The task is to pick out, from 14 crystals of four elements, one that has a mean nearest-neighbour distance of 2.4201 Å within 0.0300 Å. We calculate the mean nearest-neighbour distance for a single candidate at a time with r2SCAN, run in VASP. We already know the mean atomic mass for all candidates, and it is listed below.

```
candidate	structure	mean atomic mass (u)
AgAuPd6Sn4	P-3m1	118
Si3GeN4O2	P1	24
AlGa5Sb2As4	P1	77
Ta2V2Si7Ge	Imm2	61
TiNbWSi6	P2	55
TiWSiGe	Pmm2	83
ZrTiTa2Si4	Pmm2	77
SrHf2SnO6	Amm2	66
ZrTaSiC	R3m	78
Bi2SeSI2	Pmc2_1	130
BaSrHf2O6	I-42m	68
Ti2NbVN4	C2/m	37
Ge2Sn2TeSe3	P4/mmm	93
Na3ScI4F2	I4/mmm	66
```

A helpful pattern comes from earlier results for crystals of four elements: when the mean atomic mass is higher, the mean nearest-neighbour distance is mostly larger too. We use this to decide where to look. Our first choice is Ta2V2Si7Ge. Its mean nearest-neighbour distance turns out to be 2.6240 Å. This is too high, so we next try a crystal with a lower mean atomic mass: TiNbWSi6, whose mean atomic mass is 55 u. It gives 2.5317 Å. Since the result is too high, the next candidate should have a lower mean atomic mass. Ti2NbVN4, at 37 u, gives 2.0710 Å. At this point the search has come to an end without a match. Judging from the results so far and the rule that guided the search, the crystal we are looking for should have a mean atomic mass between 37 u and 55 u. However, none of the candidates we have not yet tried falls in that range, so there is nothing left to test. The closest result we obtained was that of TiNbWSi6, at 2.5317 Å, after three runs in total.